Screening crystals of space group Pm for a target density

Of 16 crystals of space group Pm, the aim was to identify one with a density of 4.47 g/cm³, to within 0.30 g/cm³. The density was obtained with PBE in VASP, candidate by candidate. The table below gives the mean atomic mass of every candidate, which was known beforehand.

\begin{tabular}{lr}
\hline
candidate & mean atomic mass (u) \\
\hline
ScBiSb2Te4Se2 & 116.58 \\
HfNb3Si3Ge & 76.76 \\
FeNi2OsB4 & 50.84 \\
Sc2GaBN4 & 28.31 \\
Co2Ag3PdSn2 & 98.16 \\
Sn3P2N2 & 63.73 \\
Ti3TaSi4 & 54.61 \\
FeCo2Ni2Ru & 65.36 \\
Mg2Zn3CdO6 & 37.76 \\
Pt3IrSi2Ge2 & 122.36 \\
AlGa2BN4 & 29.16 \\
Pd2Ir2Si3Ge & 94.27 \\
Ni3RuSi4 & 48.69 \\
Al3Ga3Co2Pt2 & 79.81 \\
Ti2NiPt3Si2 & 99.48 \\
Si5GeSn2 & 56.31 \\
\hline
\end{tabular}

For crystals of space group Pm, a higher mean atomic mass had mostly coincided with a higher density in earlier results, so candidates were selected with this in mind. First, Al3Ga3Co2Pt2 was calculated, with a result of 8.75 g/cm³. This was too high, so a crystal with a lower mean atomic mass was tried next: AlGa2BN4, with a mean atomic mass of 29.16 u. It gave 4.88 g/cm³. As the result lay above the target, Sc2GaBN4 was taken next for its lower mean atomic mass of 28.31 u, and it gave 4.41 g/cm³. This was the crystal that had been sought, and the search ended there.